Here the search runs over 9 crystals of space group P4/mmm. The aim is an elastic constant C44 of 97 GPa, within 3 GPa, and each candidate is calculated separately with SevenNet-l3i5 in SevenNet. We begin from the volume per atom of the candidates, available from earlier calculations and listed below.

```
candidate   volume per atom (Å³)
Al4Co15                   11.649
Cu7Ir                     12.317
Cd2SeS                    22.372
Sr2CaRu3O9                12.472
Ce3ZrO8                   13.008
NbRuPb2O6                 13.404
GaNi5As                   12.337
KLaHf2Se6                 28.184
NaYGe2O6                  10.756
```

In earlier results for crystals of space group P4/mmm, the crystals whose volume per atom is larger mostly have an elastic constant C44 that is lower. This trend guides the choice.

1. Starting with Cd2SeS, we find an elastic constant C44 of 28 GPa.
2. The result lies below the target. We therefore turn to a crystal with a smaller volume per atom, namely NaYGe2O6 (10.756 Å³), and obtain 107 GPa.
3. A linear estimate from the last two results places the target near a volume per atom of 12.226 Å³. The closest candidate left is Cu7Ir, with 12.317 Å³. It yields 73 GPa.
4. A straight line through the last two results puts the target at a volume per atom of about 11.215 Å³. Of the remaining candidates, Al4Co15 comes nearest, at 11.649 Å³, and it gives 96 GPa.

Since the result is within the tolerance, the search has found its crystal.